The aim of this search is to find the pressure at which the mean nearest-neighbour distance of HfMoN2 (P-6m2) reaches 2.173 Å, within 0.001 Å. The question is answered with PBEsol calculations in VASP 6.6.1. The calculations are possible at the settings 0, 4, 8 and 12 GPa and at no others.

The first calculation, at 0 GPa, gives 2.181 Å.

So far the value is too high. Since pressure usually brings the atoms closer together, the next setting should lie on the side that corrects this, and 8 GPa was chosen. It gave 2.165 Å.

A linear estimate from the last two points puts the target at roughly 4.0 GPa. The next run is therefore made at 4 GPa, the nearest available setting, and gives 2.173 Å.

The value now agrees with the target of 2.173 Å within the tolerance, and the search is complete after three runs.